On the biaxial strain in the (001) plane required for a chosen in-plane stress in Li3AgH8N4 (I-4)

The aim is to find the biaxial strain in the (001) plane that brings the in-plane stress of Li3AgH8N4 (I-4) to 1.64 GPa with a tolerance of 0.20 GPa. Calculations are carried out at the MACE-MPA-0+D3(BJ) level in MACE. No settings other than -3, -1.5, +1.5 and +3 % were included in the calculations.

At +1.5 %, the first run returns 0.83 GPa. The result to date is too low. It is established that more stretching needs more tensile stress, so the search continues with +3 %, for which a value of 1.55 GPa is obtained. The search is complete: +3 % gives 1.55 GPa, meeting the target after two runs.